Locating the pressure at which CdSe (wurtzite) attains a given isotopically pure lattice thermal conductivity at 300 K

At what pressure does the isotopically pure lattice thermal conductivity at 300 K of CdSe (wurtzite) reach 5.6 W/(m K), within 0.1 W/(m K)? We answer this with PET-MAD-S 1.6+D3(BJ) calculations in UPET 0.3.1. Runs are limited to 0, 0.5, 1 and 1.5 GPa, and no intermediate settings are available.

At 0 GPa, the starting point, the result is 6.8 W/(m K).
At the extreme setting used first, the value was too high. Settings on one side are therefore the only ones left, and 0.5 GPa was tried next. It gave 6.4 W/(m K).
Drawing a straight line through the two most recent points gives about 1.50 GPa for the target. The closest setting we can use is 1.5 GPa, and it yields 5.2 W/(m K).
The last two results define a straight line that meets the target at about 1.17 GPa. At 1 GPa, the nearest setting available, the value is 5.8 W/(m K).
The target of 5.6 W/(m K) falls between the results obtained for 1 GPa and 1.5 GPa, two adjacent settings, and both miss it by more than the tolerance. The search therefore ends with 1 GPa as the closest setting, at 5.8 W/(m K). A straight line through the two results reaches the target near 1.17 GPa.

All runs mentioned in this section appear in the table that follows, arranged in the order of their execution.

| pressure (GPa) | lattice thermal conductivity at 300 K, single isotopes (W/(m K)) |
|---|---|
| 0 | 6.8 |
| 0.5 | 6.4 |
| 1.5 | 5.2 |
| 1 | 5.8 |